For In2CO (P4/mmm), I look for the biaxial strain in the (001) plane at which the mean nearest-neighbour distance comes to 2.34 Å, within 0.01 Å, using PBE in GPAW 26.7.0. Keep in mind that the setup allows -2, -1, 0, +1 and +2 % and nothing else.

I start at 0 % and get 2.32 Å. The value is too low. With only one run I cannot tell the direction, so I try -2 % next and get 2.36 Å.

Going by a straight line through the last two points, the target lies at about -1.0 %. So I take -1 %, the nearest setting, which gives 2.34 Å. That result is close enough to 2.34 Å, and the search ends after three runs.